Find the biaxial strain in the (001) plane for which the density of CoMoSi (half-Heusler) is 7.42 g/cm³, to within 0.01 g/cm³. The density comes from PBEsol calculations in VASP. The available settings are -3, -2, -1 and 0 %. There are no runs at any other setting.

Starting point: 0 %, which gives 7.34 g/cm³.

The value so far is too low. Since stretching a crystal usually lowers its density, the next setting to try is -2 %, on the side that this points to. It gives 7.49 g/cm³.

On a straight line through the last two results, the target sits at about -1.1 %. At -1 %, the nearest setting, we get 7.42 g/cm³.

That is close enough to 7.42 g/cm³, within the tolerance, so the search ends after three runs.

Here are all the runs from above, in the order they were done.

| strain (%) | density (g/cm³) |
|---|---|
| 0 | 7.34 |
| -2 | 7.49 |
| -1 | 7.42 |